Adjusting strain along [100] under uniaxial stress in NbCrN2 (P4/mmm) until the Fermi velocity matches the target

Target for NbCrN2 (P4/mmm): a Fermi velocity of 5.78 ×10⁵ m/s, within 0.02 ×10⁵ m/s. I change the strain along [100] under uniaxial stress and calculate each setting with PBEsol in Quantum ESPRESSO 7.5. I can only run the calculations at -3, -1.5, 0, +1.5 and +3 %.

I started at +3 % and got 5.68 ×10⁵ m/s.

My starting point was already at the end of the range, and the result there was too low. That leaves only one direction to go, so the next run was +1.5 %, which gave 5.79 ×10⁵ m/s. This is within tolerance, so the search ends after two runs.